Finding the biaxial strain in the (0001) plane that gives Sc2Ge2Te5 (P-3m1) a chosen band gap

Using LDA in CP2K, I searched for the biaxial strain in the (0001) plane at which Sc2Ge2Te5 (P-3m1) has a band gap of 0.486 eV, within 0.010 eV. Only the settings -0.75, 0, +0.75 and +1.5 % are open to calculation here.

My first run was at −0.75 %, and the result is 0.401 eV. The first run was at an extreme setting and gave a value that was too low. Only settings on one side of it remain, so I continued with +0.75 %, which gives 0.552 eV. Drawing a straight line through the last two points puts the target at about +0.09 %. At 0 %, the closest available setting, the result is 0.483 eV. This is within the tolerance, so I ended the search here.